## Screening crystals that contain sulfur for a crystal with a given mean nearest-neighbour distance

To find a crystal among 13 crystals that contain sulfur whose mean nearest-neighbour distance is 2.910 Å, within 0.030 Å, we run SevenNet-0 calculations in SevenNet 0.13.0 for one candidate at a time.

We already know the mean atomic mass of every candidate, as the table below shows.

| candidate | structure | mean atomic mass (u) |
|---|---|---|
| Zn2SeS | R-3m | 60.45 |
| GaAgSeS | I2_12_12_1 | 72.16 |
| NiS | rock salt | 45.38 |
| Zn2CdHgS4 | P3m1 | 71.50 |
| Rb2PbSeSO6 | R-3m | 53.20 |
| Zn2GaAgS4 | I-42m | 54.57 |
| FeAg2SnS4 | I-42m | 64.82 |
| Li6Hf2S7 | C2/c | 41.54 |
| CaPbS2 | R-3m | 77.85 |
| Li2GeS3 | Cc | 30.45 |
| Li3AlGa2S6 | C2/m | 31.63 |
| In5AgS8 | F-43m | 67.03 |
| Nd2TeS2 | P-3m1 | 96.04 |

Earlier results help here. Among crystals that contain sulfur, those whose mean atomic mass is higher mostly have a mean nearest-neighbour distance that is larger, and this guides the choice.

For Li2GeS3, the first candidate, the result is 2.282 Å.

The result is too low. Following the rule of thumb, we pick GaAgSeS, which has a higher mean atomic mass of 72.16 u, and obtain 2.426 Å.

Being below the target, this points to a higher mean atomic mass, so we try Nd2TeS2 at 96.04 u. It yields 2.912 Å.

This is the crystal we wanted, and the search ended after three runs.